The search concerns HfO2 (P4_2/nmc): which share of Hf replaced by Zr gives a lattice parameter c of 5.1518 Å, within 0.0020 Å? It is carried out with HSE06 in VASP 6.6.1. Runs are restricted to the settings 0, 25, 50, 75 and 100 %.

First, 100 % is tried, giving 5.1983 Å. The result from the first run, made at one end of the settings, is too high. The search is thus confined to one side, and 75 % follows. The value obtained is 5.1872 Å. The step went the right way and fell short, so 50 % is tried next. It gives 5.1758 Å. The last step went the right way, but not far enough. Further on, 0 % gives 5.1518 Å. This is within the tolerance of the target, and the search ends.